This part searches for a value of the strain along [001] under uniaxial stress that brings the volume per atom of Rh2IrSn (I4/mmm) to 15.87 Å³. Results within 0.01 Å³ count as a match. The method is PBE, and the program is SIESTA 5.4.2. We were limited to runs at 0, +1.2, +2.4 and +3.6 %.

The first run, at 0 %, gives 15.74 Å³. So far the result is too low. Since stretching a crystal usually gives it more volume, the next setting should be +1.2 %. The run with +1.2 % gives 15.81 Å³. A linear estimate from the last two runs puts the target near +2.2 %. The closest setting I can use is +2.4 %. The result there is 15.87 Å³. This result is within the tolerance of the target. The search ends here.

The table below lists all runs described above, in the order they were made.

| strain (%) | volume per atom (Å³) |
|---|---|
| 0 | 15.74 |
| 1.2 | 15.81 |
| 2.4 | 15.87 |